The aim is to find the pressure at which the volume per atom of Al3In3Sb3As2P (Cm) equals 27.11 Å³ to within 0.05 Å³. Calculations were performed with PBEsol in VASP. The computed settings are restricted to 0, 0.5, 1, 1.5 and 2 GPa.

The first run, at 0.5 GPa, gives 27.60 Å³.

It is known that pressure lowers the volume per atom. As the value so far is too high, the next run used 1.5 GPa and yielded 27.14 Å³. The result agrees with the target of 27.11 Å³ within the tolerance, so no further runs were made.